## Setting the minimum direct gap of Mg2Zn3O5 (Imm2) by biaxial strain in the (010) plane

For Mg2Zn3O5 (Imm2), I searched for the biaxial strain in the (010) plane that gives a minimum direct gap of 1.33 eV, within 0.01 eV. The runs used PBEsol in GPAW. Any run would have to use one of 0, +1.2, +2.4 and +3.6 %.

The first run, at 0 %, gives 1.36 eV. Since the first run already used a setting at the end of the range, there was nowhere to go but back. Its value had been too high. I moved to +1.2 %. That run gives 1.35 eV. The linear estimate from the last two runs is about +3.6 %. I used +3.6 %, the closest setting, and got 1.25 eV. The results at +1.2 % and +3.6 % bracket the target. The next run was at +2.4 %, in between, and gives 1.33 eV. This one is within the tolerance. The search is finished.